Objective: find the pressure at which the volume per atom of CoIrRu (P3m1) reaches 13.07 Å³ within 0.03 Å³. Each run is a SevenNet-0 calculation in SevenNet. Runs are available only at the following settings: 0, 3, 6 and 12 GPa.

Starting at 0 GPa, the result is 13.38 Å³. Because pressure lowers the volume per atom, and the value obtained so far is too high, the search moves to 6 GPa. This run gives 13.05 Å³. This value lies within the tolerance around the target of 13.07 Å³, so the search stops here. Interpolating between the calculated points, 13.07 Å³ corresponds to a setting of about 5.64 GPa.